# Biaxial strain in the (111) plane required for a target density of states near the Fermi level in TaCo3 (Cu3Au type)

The aim was a density of states near the Fermi level of 1.037 states/eV per atom for TaCo3 (Cu3Au type), with a tolerance of 0.008 states/eV per atom, reached by varying the biaxial strain in the (111) plane. All runs were done in VASP at the PBEsol level. Runs were available for -3, -1.5, 0, +1.5 and +3 %, and only for these.

The search began at 0 %, which gave 0.990 states/eV per atom. A second run was made at -1.5 %, because the value was too low and one run did not show the direction. This run gave 0.956 states/eV per atom. From the last two runs, a linear estimate placed the target near +2.1 %. Since +1.5 % was the closest available setting, it was used, giving 1.038 states/eV per atom. With this the target of 1.037 states/eV per atom was met within the tolerance, and the search stopped.